Setting the volume per atom of PaInRu2 (Heusler) by adjusting the biaxial strain in the (001) plane

The task is to find the biaxial strain in the (001) plane at which PaInRu2 (Heusler) has a volume per atom of 18.017 Å³, to within 0.020 Å³. The volume per atom is calculated with PBEsol in the unnamed code. The available settings are -1.6, -0.8, 0, +0.8 and +1.6 %, and no other values can be run.

The first run, at -0.8 %, gives 17.963 Å³.

It is known that stretching a crystal usually gives it more volume. Since the value so far is too low, this points the search toward +0.8 %, and that setting gives 18.062 Å³.

A straight line through the last two runs reaches the target at about +0.07 %. The nearest available setting is 0 %, which gives 17.978 Å³.

Between the neighbouring settings 0 % and +0.8 % the result passes the target of 18.017 Å³, but neither of them lands within the tolerance. Of the two, 0 % comes closest, giving 17.978 Å³. Drawing a straight line between the two results, the target would be reached at about +0.37 %.

Every calculation mentioned above appears in the table below, listed in the order it was run.

```json
[
  {"strain (%)": -0.8, "volume per atom (Å³)": 17.963},
  {"strain (%)": 0.8, "volume per atom (Å³)": 18.062},
  {"strain (%)": 0, "volume per atom (Å³)": 17.978}
]
```